### Searching films with (100) faces that contain selenium for a target ionisation energy

One at a time, candidates from 9 films with (100) faces that contain selenium are calculated with HISS in the unnamed code until one shows an ionisation energy of 7.021 eV, within 0.070 eV. Before these calculations, the structures were relaxed with HSE06.

The band gap of every candidate is known from previous calculations and is collected in the following table.

```
candidate,crystal structure,film,band gap (eV)
Ag2SiSe3(100),Cmc2_1,18.0 Å,2.4
Pb7Se2S5(100),C2/m,8.2 Å,1.9
Ba2HfSe4(100),I4/mmm,5.1 Å,2.8
Cd3Hg2SeS4(100),I-4m2,6.3 Å,2.2
Zn3Hg2Se5(100),Imm2,4.1 Å,3.0
CdSn4Se5(100),I4/m,9.3 Å,1.2
Mg2CdSeS2(100),Cmc2_1,18.5 Å,4.0
SrAlGaSe4(100),P4/nbm,3.8 Å,3.7
CdHg2Se2S(100),Cmc2_1,6.4 Å,2.6
```

For films with (100) faces that contain selenium, previous results indicate that the ionisation energy is mostly higher where the band gap is larger. The search uses this to select candidates.

The search starts with CdSn4Se5(100), which gives 4.766 eV. The value falls short of the target, so the search moves to a larger band gap, taking SrAlGaSe4(100) (3.7 eV). Its result is 6.669 eV. This is too low, so a crystal with a larger band gap comes next: Mg2CdSeS2(100), with a band gap of 4.0 eV. It gives 7.150 eV. Taken together, the results and the rule that guided the search place the wanted crystal at a band gap between 3.7 eV and 4.0 eV. None of the candidates not yet computed falls in this interval, so the search ends without a match. The closest result is that of Mg2CdSeS2(100), at 7.150 eV.